### Screening crystals that contain tantalum for a target formation energy

Among 12 crystals that contain tantalum, the aim is to find a crystal with a formation energy of -3.3354 eV/atom, within 0.1000 eV/atom. Each candidate is calculated in turn, using r2SCAN in VASP 6.6.1.

The following table gives the mean nearest-neighbour distance of the candidates, taken from calculations made earlier.

\begin{tabular}{lrr}
\hline
candidate & structure & mean nearest-neighbour distance (Å) \\
\hline
TaMoCN & P-6 & 2.0712 \\
TaW5 & Cmmm & 2.7396 \\
TiTaW6 & Pmmm & 2.7470 \\
Ta3NbC2 & P2\_1/m & 2.1900 \\
TiTaNbSi6 & P2 & 2.5599 \\
Ta4Ru3Os & C2 & 2.6890 \\
TaNbW & Amm2 & 2.7930 \\
TaAl2 & fluorite & 2.6995 \\
Ca2TaBiO6 & Amm2 & 2.0078 \\
Ti4Ta2WMoSi8 & Amm2 & 2.6124 \\
TaW7 & Cmmm & 2.7412 \\
LaHf2TaO8 & I-4 & 2.0058 \\
\hline
\end{tabular}

In earlier results for crystals that contain tantalum, crystals whose mean nearest-neighbour distance is larger mostly have a formation energy that is higher, which serves as a guide for the selection. For TiTaNbSi6, the first crystal calculated, the formation energy is -0.5124 eV/atom. This is too high, so the next candidate should have a smaller mean nearest-neighbour distance. The choice is LaHf2TaO8, whose mean nearest-neighbour distance is 2.0058 Å, and it gives -3.6221 eV/atom. A linear estimate based on the last two results points to a mean nearest-neighbour distance of about 2.0569 Å, so TaMoCN, whose mean nearest-neighbour distance of 2.0712 Å is nearest among those left, is calculated next. It gives -0.5590 eV/atom. Following a straight line through the previous two results, the target should lie at a mean nearest-neighbour distance near 2.0119 Å. Of the crystals not yet calculated, Ca2TaBiO6 (2.0078 Å) is closest, giving -2.6433 eV/atom. With the results in hand, the search comes to an end without a crystal that fits. Both the guiding rule and the values so far indicate a mean nearest-neighbour distance between 2.0058 Å and 2.0078 Å for the wanted crystal, but the untried candidates all fall outside that range. The best approach to -3.3354 eV/atom was LaHf2TaO8's, at -3.6221 eV/atom.